We search 17 crystals that contain titanium for a formation energy of −1.295 eV/atom, within 0.090 eV/atom, running LDA in VASP for one candidate at a time. Earlier calculations give the following values of mean nearest-neighbour distance for the candidates:

```
candidate     structure  mean nearest-neighbour distance (Å)
HfTiFe2O6            R3                                 1.94
Hf2TiNbO8          Cmm2                                 1.99
Ti2Pd3MoGe3        Amm2                                 2.51
TiWC2              R-3m                                 2.14
HfTiNb2C2N2        P3m1                                 2.18
HfTiVN3            P3m1                                 2.10
Zr6TiTe2          P-62m                                 2.82
Ti3W3C2N4          P3m1                                 2.10
Ti3TaGe2           I4mm                                 2.59
TiFe5Co6           P2/m                                 2.39
Ti4NbN5            R-3m                                 2.10
TiIr3        Cu3Au type                                 2.70
TiNbSi4            Amm2                                 2.49
KTiSeS             Pmm2                                 2.50
TiNbSi4            C2/m                                 2.48
TiNbC2            P-6m2                                 2.09
Hf2Ti2C3N           R3m                                 2.18
```

The choice is guided by earlier results for crystals that contain titanium, where a larger mean nearest-neighbour distance mostly went along with a higher formation energy. The calculation for Zr6TiTe2, our first candidate, gives a formation energy of −0.498 eV/atom. That result is too high, so a crystal with a smaller mean nearest-neighbour distance comes next: Ti3TaGe2, whose mean nearest-neighbour distance is 2.59 Å. It gives −0.596 eV/atom. The value is above the target. A smaller mean nearest-neighbour distance is therefore sought, and TiFe5Co6 (2.39 Å) is calculated next, giving −0.035 eV/atom. The result for TiFe5Co6 moved away from the target, against the rule of thumb, so the mean nearest-neighbour distance is not all that counts. The search goes on. Being above the target, this result points to a smaller mean nearest-neighbour distance. Hf2TiNbO8, with 1.99 Å, was therefore calculated next and gives −3.543 eV/atom. That's too low, so next is a crystal with a larger mean nearest-neighbour distance: HfTiNb2C2N2, at 2.18 Å. It gives −1.277 eV/atom. The search is complete: HfTiNb2C2N2 gives −1.277 eV/atom, found in five runs.